Which of 10 point defects in crystals that contain antimony has a defect formation energy of 0.68 eV, within 0.05 eV? Calculations with PBEsol in GPAW, one candidate at a time, can find out.

As a starting point, here is the maximum shift of a host atom of each candidate from earlier calculations.

| candidate | crystal structure | defect | max. shift of a host atom (Å) |
|---|---|---|---|
| GeSb2Te3S | – | Sb vacancy (site 1 of 2), sheet, cell of 27 atoms | 0.51 |
| Al3Tl3SbAs2P3 | P31m | As-on-Tl antisite (next to 1 As and 3 P), cell of 36 atoms | 0.12 |
| ScBiSb2Te6 | – | Te vacancy (site 3 of 6), sheet, cell of 19 atoms | 0.69 |
| GeSb2Te2Se2 | R-3m | Ge-on-Se antisite, cell of 28 atoms | 0.14 |
| InSbTe2Se | – | Te vacancy (next to 3 Sb), sheet, cell of 34 atoms | 0.18 |
| BiSbTe2Se | – | Bi vacancy, sheet, cell of 19 atoms | 2.24 |
| BiSbTe3 | – | Te vacancy (next to 4 Bi and 2 Sb), sheet, cell of 19 atoms | 0.25 |
| Ga3Sb2As | I-4m2 | Ga vacancy (next to 4 Sb), cell of 29 atoms | 0.43 |
| Bi3SbTe4Se2 | – | Te-on-Bi antisite (site 2 of 3), sheet, cell of 20 atoms | 0.12 |
| GaBSbAs | R3m | Sb vacancy, cell of 27 atoms | 0.74 |

Among point defects in crystals that contain antimony, a larger maximum shift of a host atom has mostly gone together with a higher defect formation energy in earlier results, and that pattern guides the search. Starting with the Sb vacancy in GeSb2Te3S, the calculation gives 0.98 eV. Too high, then. Next is the Te vacancy in BiSbTe3, whose maximum shift of a host atom of 0.25 Å is smaller, and it yields 1.78 eV. Here the Te vacancy in BiSbTe3 goes the wrong way, which shows that maximum shift of a host atom is not the whole story. The search continues. Since the value is above the target, the As-on-Tl antisite in Al3Tl3SbAs2P3 follows, its maximum shift of a host atom of 0.12 Å being smaller. It returns 0.71 eV. That matches the target of 0.68 eV, so this crystal is the one sought.